This search looks among 10 crystals that contain silicon for a density of 5.4 g/cm³ within 0.2 g/cm³. Each candidate is calculated in turn with PET-OMat-S in UPET. Each candidate comes with a known mean atomic mass, listed here.

| candidate | structure | mean atomic mass (u) |
|---|---|---|
| Ta2NbVSi2 | P3m1 | 94 |
| Si4Sn | R3m | 46 |
| ScNbSi2 | Amm2 | 49 |
| NiIr2Si6 | I4/mmm | 68 |
| Zr2HfWSi4 | Pm | 82 |
| LiPdSi2 | Cmcm | 42 |
| Hf2Ti3W3Si8 | Pmm2 | 80 |
| CoNi2RuSi8 | P2/m | 42 |
| Ni4Pd3Pt4Si5 | Pm | 92 |
| CoIr2RuSi8 | P2/m | 64 |

Guiding the choice is a rule from earlier results for crystals that contain silicon: a higher mean atomic mass mostly comes with a higher density.

Starting with Ta2NbVSi2, the calculation gives 9.2 g/cm³.

Since the result is above the target, CoIr2RuSi8 is chosen next for its lower mean atomic mass of 64 u. Its result is 7.1 g/cm³.

Too high. Next is ScNbSi2, whose mean atomic mass of 49 u is lower, with a result of 4.7 g/cm³.

With three runs completed, the search comes to an end without finding the wanted crystal. Both the results and the rule behind the search point to a mean atomic mass between 49 u and 64 u. Among the candidates not yet computed, none has a value in that interval. The best result remains ScNbSi2's, with 4.7 g/cm³.